Among 10 crystals of space group R3, the search is for one with a density of 7.689 g/cm³ within 0.200 g/cm³, using MACE-MPA-0 calculations in MACE 0.3.16, one candidate at a time.

Each candidate's mean atomic mass, known beforehand, appears in the table below.

| candidate | mean atomic mass (u) |
|---|---|
| PdPt3Te3Se5 | 122 |
| Ti3AlO6 | 27 |
| Ir4Si3Ge | 116 |
| LiHf2InO6 | 57 |
| LaSc2TiO6 | 37 |
| InCuSi2O6 | 33 |
| Li2BiSbO6 | 44 |
| Li2NbAsO6 | 28 |
| ScRu2BiO6 | 55 |
| NaLiGeTeO6 | 33 |

The choice draws on earlier results for crystals of space group R3: those with a higher mean atomic mass mostly show a higher density.

The first candidate is NaLiGeTeO6, with a density of 4.336 g/cm³. With the result too low, LiHf2InO6 is chosen for its higher mean atomic mass of 57 u. It yields 7.596 g/cm³. Here the search stops, since this crystal meets the target within the tolerance.